The task is to find one of 8 crystals of space group Cmcm that contain iodine whose band gap is 2.189 eV, within 0.040 eV. The band gap is obtained from calculations with PBEsol in Quantum ESPRESSO 7.5, made for a single candidate at a time.

The candidates are listed below together with their mean atomic mass, which is known already.

| candidate | mean atomic mass (u) |
|---|---|
| NaH2IO2 | 31 |
| LiH2IO | 30 |
| InI | 121 |
| CsAg2I3 | 122 |
| NaIBr2O2 | 57 |
| NaICl2O2 | 42 |
| CsCu2I3 | 107 |
| Sn2IF3 | 70 |

Earlier results for crystals of space group Cmcm that contain iodine show that those with a higher mean atomic mass mostly have a smaller band gap. This guides the choice among the candidates.

A first calculation, for NaH2IO2, gives 2.445 eV.

Being too high, this points towards a higher mean atomic mass. The candidate NaICl2O2, with a mean atomic mass of 42 u, gives 2.891 eV.

That NaICl2O2 moves the result away from the target runs against the rule of thumb and indicates that more than the mean atomic mass is involved. The search continues from here. To bring the result down, a crystal with a higher mean atomic mass is chosen, namely Sn2IF3 at 70 u, and it yields 2.153 eV.

That agrees with 2.189 eV within the tolerance, so this crystal is the one we were looking for.